## Finding a crystal with a target formation energy among crystals of space group R3m

Goal: find, among 10 crystals of space group R3m, one with a formation energy of −1.08 eV/atom (±0.04 eV/atom). Each candidate is calculated in turn with vdW-DF-C09 in SIESTA 5.4.2.

Here are the candidates with their volume per atom, taken from earlier calculations:

| candidate | volume per atom (Å³) |
|---|---|
| In8SbAs2P5 | 27.7 |
| Al5As2P3 | 21.8 |
| InBSbAs | 21.4 |
| NaCNO | 13.8 |
| SbAsTe2Se | 28.5 |
| HfTiC | 14.4 |
| SrZrO2 | 18.6 |
| FeSnS3 | 18.4 |
| Zn5SeS4 | 20.4 |
| InSbTe2Se | 29.8 |

The choice uses a trend from earlier results for crystals of space group R3m: where the volume per atom is larger, the formation energy is mostly higher too. Starting with InSbTe2Se: −0.27 eV/atom. Since the value is too high, the next candidate is Al5As2P3, whose volume per atom is smaller (21.8 Å³). Result: −0.54 eV/atom. Above the target. A smaller volume per atom is tried with FeSnS3 (18.4 Å³), which gives −0.52 eV/atom. The result of FeSnS3 moved away from the target, so the volume per atom is only part of the picture. Since the value is too high, the next candidate is HfTiC, whose volume per atom is smaller (14.4 Å³). Result: −0.73 eV/atom. Above the target. A smaller volume per atom is tried with NaCNO (13.8 Å³), which gives −1.09 eV/atom. This crystal fits, so the search stops.